I sought the pressure at which the band gap of Sr3HfTi2O9 (P4/mmm) comes to 1.877 eV with a tolerance of 0.010 eV, running PBE calculations in VASP 6.6.1 at several settings. Calculations are available only at the following settings: 0, 4, 8, 12 and 16 GPa.

The first run, at 0 GPa, gives 1.750 eV. I began at one end of the range of settings, and the result there was too low. All remaining candidates lie on the opposite side, so the second run uses 8 GPa. It gives 1.870 eV. This meets the target of 1.877 eV: at 8 GPa, the value is 1.870 eV. The search took two runs.